# Target effective hole mass: candidates from crystals that contain fluorine

The question is which of 8 crystals that contain fluorine has an effective hole mass of 1.75 mₑ, to within 0.06 mₑ. The effective hole mass is calculated for one candidate at a time with r2SCAN in the unnamed code.

Earlier calculations give the following values of band gap for the candidates.

| candidate | band gap (eV) |
|---|---|
| ThNa2F6 (P-62m) | 7.32 |
| Al2TlAgF8 (I4/mmm) | 3.49 |
| La2HSeSF (P3m1) | 2.32 |
| La2HS2F (P-6m2) | 2.40 |
| Ca2Cl3F (Pmn2_1) | 5.32 |
| Tl2SiF6 (Fm-3m) | 5.37 |
| LaTeF (P6_3mc) | 1.86 |
| BiTeF (P6_3mc) | 1.51 |

The choice is steered by earlier results for crystals that contain fluorine, in which band gap and effective hole mass mostly rise together, a larger band gap going with a larger effective hole mass.

1. A first run on BiTeF returns an effective hole mass of 0.54 mₑ.
2. As the result is below the target, the next candidate should have a larger band gap. Ca2Cl3F, at 5.32 eV, comes out at 2.48 mₑ.
3. Linear estimate from the last two results: a band gap of about 3.89 eV. The closest remaining candidate is Al2TlAgF8, at 3.49 eV, which gives 1.24 mₑ.

Stopping here. The target was 1.75 mₑ, and the results together with the guiding rule put the band gap between 3.49 eV and 5.32 eV. No candidate still to be tried falls within that window. The nearest we got was Al2TlAgF8's value of 1.24 mₑ.